# Tuning the volume per atom of SiO2 (rutile) by isotropic strain

The question addressed is which isotropic strain brings the volume per atom of SiO2 (rutile) to 7.18 Å³, within 0.03 Å³. Answers are obtained from PBEsol calculations carried out in the unnamed code. Within this study, a crystal can be evaluated at -3, -2.4, -1.8, -1.2, -0.6 and 0 % only.

A first calculation is made at 0 % and returns 7.85 Å³. So far the value is too high. It is known that a stretched lattice has more volume per atom. The search therefore moves to −1.2 %, and the result is 7.57 Å³. Drawing a straight line through the two most recent points, one expects the target at roughly −2.87 %. The run at −3 %, the nearest available setting, gives 7.17 Å³. This is within the tolerance around the target, and no further runs are needed. The search required three runs in total.